The task is to find the biaxial strain in the (001) plane at which YInN2 (P4/mmm) has a density of 7.236 g/cm³, within 0.020 g/cm³, using PBEsol calculations in VASP. Here the choice is restricted: a run can be set up at -2, -1, 0, +1 and +2 %, but nowhere else.

The first run, at −1 %, gives 7.189 g/cm³. The result so far is too low, and physics points the way: stretching a crystal usually lowers its density. Moving accordingly to −2 % gives 7.285 g/cm³. The search ends without a match. The settings −2 % and −1 % are neighbours, and the target of 7.236 g/cm³ lies between their results, yet neither comes within the tolerance. The closer of the two is −1 %, with 7.189 g/cm³, and a straight line between the two results reaches the target at about −1.5 %.